**Matching a wanted band gap within sheets that contain bismuth: a computational search**

We search 10 sheets that contain bismuth for one with a band gap of 0.88 eV (to within 0.10 eV), calculating candidates one by one with PBE+D3 in SIESTA 5.4.2.

Earlier calculations provide the following mean nearest-neighbour distances for the candidates.

| candidate | form | mean nearest-neighbour distance (Å) |
|---|---|---|
| LaBiS2O | single layer | 2.540 |
| Bi2Sb2Te3Se3 | 2 layers | 2.942 |
| Bi2S3 | parallel, S over S | 2.815 |
| BiSbTe2Se | 2 layers | 3.020 |
| Bi2Te2Se | turned 180°, Te over Te | 3.085 |
| CdBiClO2 | single layer | 2.268 |
| InBi2SbTe6 | 2 layers | 3.059 |
| InBiBr6 | single layer | 2.765 |
| BiBr3 | single layer | 2.917 |
| BiSb3Te3Se3 | 2 layers | 2.918 |

Among sheets that contain bismuth, a larger mean nearest-neighbour distance has mostly gone with a smaller band gap in earlier results. We use this to pick candidates. Starting with InBi2SbTe6, we obtain a band gap of 0.24 eV. Since the value falls short, we try BiSb3Te3Se3, whose mean nearest-neighbour distance is smaller at 2.918 Å. It gives 0.38 eV. The value is too low, and Bi2S3, having a smaller mean nearest-neighbour distance of 2.815 Å, is therefore examined. It gives 0.94 eV. This is the crystal we were after, which completes the search.